The question addressed here is which share of Al replaced by Sc brings the lattice parameter a of AlN (P4_2/mnm) to 5.680 Å, to within 0.002 Å, and it is answered by a series of PBEsol calculations with VASP. Within the present set of calculations, the setting can take only the values 0, 25, 50, 75 and 100 %, and values in between are not accessible.

A first calculation at 75 % gives a value of 5.677 Å.

Because the value is too low and the direction of the change is not yet known, a second calculation is carried out at 50 %, giving 5.586 Å.

The last step went the wrong way, so the next run is made on the other side, at 100 %, and gives 5.681 Å.

After three runs, the setting 100 % gives 5.681 Å and so meets the target of 5.680 Å.

An interpolation between the calculated points indicates that the value would equal 5.680 Å at roughly 93.7 %.

All calculations made in the course of this search appear in the table below, in the order in which they were run.

| share replaced (%) | a (Å) |
|---|---|
| 75 | 5.677 |
| 50 | 5.586 |
| 100 | 5.681 |